# Which biaxial strain in the (100) plane brings HfAl3 (I4/mmm) to the set density

This search looks for the biaxial strain in the (100) plane that brings the density of HfAl3 (I4/mmm) to 6.129 g/cm³, within 0.010 g/cm³, using PBE in Quantum ESPRESSO. Runs are possible only at 0, +0.75, +1.5 and +2.25 %.

The first run, at 0 %, gives 6.267 g/cm³.
Current result too high, and stretching a crystal usually lowers its density, so the search moves to +1.5 %. Result: 6.133 g/cm³.
Close enough to 6.129 g/cm³, and the search stops here.